The task is to determine the biaxial strain in the (0001) plane that brings the strain normal to the plane of HfSiC2 (P6_3mc) to -2.1 % ± 0.2 %, by calculations with SevenNet-0 in SevenNet 0.13.0. Calculations are available only at -1.6, -0.8, +0.8 and +1.6 %.

At +0.8 %, the starting point, the result is -1.0 %.

It is established that a crystal that is stretched in a plane usually gets thinner across it. With the value so far too high, the search continues at +1.6 %. The result is -2.0 %.

With the target at -2.1 %, the result falls within the tolerance. The search therefore stops.